At which biaxial strain in the (0001) plane does the mean nearest-neighbour distance of VMoSeS3 (P3m1) come to 2.3677 Å, within 0.0010 Å? This is answered by PBE+D3(BJ) calculations carried out in VASP 6.6.1. Only -3.6, -2.4, -1.2 and 0 % are supported as settings for new runs.

Starting at 0 %, the result is 2.3921 Å. It is known that stretching a crystal usually moves its atoms apart. With the current value too high, -2.4 % was therefore chosen next, and 2.3750 Å was obtained. A linear estimate from the last two runs puts the target near -3.4 %. At -3.6 %, the closest setting available, 2.3676 Å is obtained. The target of 2.3677 Å is thus met within the tolerance, and the search is concluded after three runs.